The aim is to find which of 13 crystals of space group I-4 has a volume per atom of 13.76 Å³, to within 0.70 Å³. The volume per atom is calculated for one candidate at a time with r2SCAN in GPAW 26.7.0.

The table below lists the known mean atomic mass of each candidate.

```
candidate   mean atomic mass (u)
KLaZrHfO6                   54.4
Zn2SiSnBi4                 139.2
ZnGaInTe4                  108.6
LiGa2CuSe4                  65.7
Cu2ZnSnS4                   54.9
Al5AsP4                     33.4
Ga2HgS4                     66.9
BaZrHfPbO6                  71.0
ZnIn2Se4                    87.3
LiAl2AgTe4                  84.9
AlGaAg2Se4                  78.5
In2CdS4                     67.2
SiGePb2O8                   53.6
```

Among crystals of space group I-4, a higher mean atomic mass has mostly gone with a larger volume per atom in earlier results. This trend is used to choose which candidate to try.

SiGePb2O8 is taken first, and its volume per atom is 10.97 Å³. This is too low, so a crystal with a higher mean atomic mass comes next: LiGa2CuSe4, whose mean atomic mass is 65.7 u. It gives 22.56 Å³. Linear estimate from the last two results: mean atomic mass about 56.5 u. Closest remaining candidate: Cu2ZnSnS4, at 54.9 u. Result: 19.86 Å³. The result lies above the target. The next choice, KLaZrHfO6, has a lower mean atomic mass of 54.4 u and gives 13.74 Å³. The result is within tolerance of the target, which identifies this as the crystal sought.